Finding the share of O replaced by S at which Ag2O (Pn-3m) reaches a set band gap

For Ag2O (Pn-3m) I look for the share of O replaced by S that brings the band gap to 1.106 eV, give or take 0.080 eV, using r2SCAN+D3(BJ)-ATM in the unnamed plane-wave code. I can only run the calculations at 0, 25, 50, 75 and 100 %.

At 75 % the first run gives 1.451 eV. Too high, and the direction is unknown after one run. Second run at 100 %: 1.952 eV. The linear estimate from the last two runs is about 58 %. Nearest setting available: 50 %. Result: 1.095 eV. That is within the tolerance, so I stop here after three runs.